We want to find the biaxial strain in the (001) plane at which Ge2PNO (Cc) has a minimum direct gap of 2.024 eV, give or take 0.010 eV. To find it, we run PBEsol in GPAW 26.7.0. The set of possible runs is limited to 0, +1.2, +2.4 and +3.6 %.

The first run, at 0 %, gives 2.267 eV. So the opening run was at the edge of the range, and it gave too high a value. There is no room to go further out, which means every remaining candidate is on one side. We take +1.2 % next and get 2.205 eV.

That step went the right way, but not far enough, so we go further, to +3.6 %. It gives 2.028 eV. So the result falls within the tolerance, and the search is finished after three runs.